Target: a minimum direct gap of 2.6 eV, within 0.1 eV, among 13 crystals of three elements. Method: optB88-vdW in SIESTA 5.4.2, one candidate per run.

Earlier calculations give the formation energy for every candidate, as the following table shows.

```
candidate,structure,formation energy (eV/atom)
TiZnO3,R-3,-2.771
KH2N,P4_2/ncm,-0.552
Sc4Te5Se,R-3m,-1.360
Zn2SeS,P6_3mc,-0.828
TaSbO5,I4mm,-1.868
NbGaO4,P-4m2,-2.506
HfSiC2,P3m1,-0.178
Rb2Hf2O5,P4/mmm,-3.100
LiAlO2,R3m,-3.001
KPbCl3,cubic perovskite,-1.685
ScGaN2,R-3m,-1.323
Ge7SnSe8,Cm,-0.329
GaInP2,P-4m2,-0.296
```

In earlier results for crystals of three elements, those with a higher formation energy mostly had a smaller minimum direct gap. This trend is used to decide which candidate to try next.

The first candidate is HfSiC2, with a minimum direct gap of 1.3 eV.

Since the value is too low, the next crystal should have a lower formation energy. The choice is ScGaN2, at -1.323 eV/atom, and it yields 2.6 eV.

This crystal is the one that was looked for, so the search ends here.